# Selection of a crystal from crystals of three elements by its effective hole mass

Which of 10 crystals of three elements has an effective hole mass of 0.309 mₑ, within 0.030 mₑ? The effective hole mass is calculated for one candidate at a time, with PBEsol in GPAW.

Earlier calculations provide the minimum direct gap of every candidate. The values are shown below.

| candidate | structure | minimum direct gap (eV) |
|---|---|---|
| Ga2HgTe4 | I-4 | 0.8 |
| KNa2P | Heusler | 1.0 |
| Al3Ga2Sb5 | Imm2 | 0.8 |
| NaMgSb | P4/nmm | 1.1 |
| RbInS2 | I-42d | 1.9 |
| WMoO6 | P2_1 | 1.4 |
| LuNiP | half-Heusler | 1.2 |
| Ga3In5Se8 | C2 | 0.6 |
| CsSnAs | P6_3mc | 0.5 |
| AlBN2 | Pmc2_1 | 4.6 |

A trend known from earlier results for crystals of three elements was used: a larger minimum direct gap mostly goes with a larger effective hole mass. First, RbInS2 is calculated, giving an effective hole mass of 0.758 mₑ. Since the value is too high, a candidate with a smaller minimum direct gap is chosen. Ga2HgTe4 (0.8 eV) gives 0.151 mₑ. A straight line through the last two results puts the target at a minimum direct gap of about 1.1 eV. Of the remaining candidates, NaMgSb comes closest with 1.1 eV, and it gives 0.391 mₑ. The straight line through the two latest results indicates a minimum direct gap of about 1.0 eV. Among those left, KNa2P, at 1.0 eV, is nearest. It yields 0.309 mₑ. The target of 0.309 mₑ is matched within the tolerance by this crystal, and the search was closed after four runs.